Finding the strain along [0001] under uniaxial stress that gives Ba3MgNb2O9 (P-3m1) the wanted band gap

Here we search for the strain along [0001] under uniaxial stress that gives Ba3MgNb2O9 (P-3m1) a band gap of 2.788 eV, within 0.008 eV. Each run is a calculation with rVV10 in VASP. Before these calculations, the crystal structures had been relaxed with a different method, r2SCAN. We can only run the calculations at the following settings: -3.6, -2.4, -1.2 and 0 %. Values in between are not available.

The first run, at 0 %, gives 2.889 eV. Here is what we know so far: the first run used the end of the range, and its value is too high. The remaining settings all lie on one side of it. Trying -1.2 % next, we get 2.843 eV. A straight line through the last two runs reaches the target at about -2.6 %. The nearest setting available is -2.4 %, and it gives 2.787 eV. This result is within the tolerance, and we are done after three runs.